## Search over the strain along [010] under uniaxial stress for a target density of Ga2O3 (C2/m)

We searched for the strain along [010] under uniaxial stress that brought the density of Ga2O3 (C2/m) to 5.60 g/cm³, within 0.01 g/cm³, using GFN1-xTB calculations performed with tblite 0.8.0. The grid of settings comprised -3, -1.5, 0, +1.5 and +3 % only.

The first run, at 0 %, gave 5.57 g/cm³.

The run so far had given a value that was too low. The next setting, -1.5 %, was taken on the side indicated because stretching a crystal usually lowers its density. It yielded 5.60 g/cm³. With 5.60 g/cm³ at -1.5 %, the target was reached after two runs.